Locating the biaxial strain in its plane at which BiSbSe3 (single layer) attains a prescribed ionisation energy

For BiSbSe3 (single layer), the aim is to find the biaxial strain in its plane at which the ionisation energy comes to 5.69 eV within 0.02 eV. Calculations with PBE, carried out in VASP, settle the matter. At our disposal are runs at the settings -1.2, 0, +1.2 and +2.4 % and at no others, and it is within this set that the answer has to be found.

The first run, at +1.2 %, gives 5.81 eV. The result exceeds the target. With only one run it is not yet known which way the setting should change, so a second run follows at 0 %, and it yields 5.74 eV. The last two runs, joined by a straight line, suggest that the target is reached at about -0.9 %. We therefore take -1.2 %, the nearest setting, and obtain 5.66 eV. The search therefore stops here. The target value 5.69 eV lies between the results for the adjacent settings -1.2 % and 0 %, but both miss it by more than the tolerance allows. The better of the two is -1.2 %, with 5.66 eV, while a straight line through both results meets the target at approximately -0.7 %.